For ZnBeTeS (Cm), the biaxial strain in the (001) plane is varied until the in-plane stress equals 1.68 GPa within 0.20 GPa. Each run is a PBEsol calculation in GPAW 26.7.0. Calculations can be carried out for -1.6, -0.8, +0.8 and +1.6 % only, and at no other setting.

A first calculation at -1.6 % returns -1.94 GPa. Status: too low. Because more stretching needs more tensile stress, the search moves to -0.8 %, which yields -0.95 GPa. Drawing a straight line through the last two points puts the target near +1.33 %. The run at +1.6 %, the closest available setting, gives 1.78 GPa. The target of 1.68 GPa is met within tolerance, and the search stops here.

For reference, the runs described above are tabulated here in chronological order.

```
strain (%)  in-plane stress (GPa)
-1.6                        -1.94
-0.8                        -0.95
1.6                          1.78
```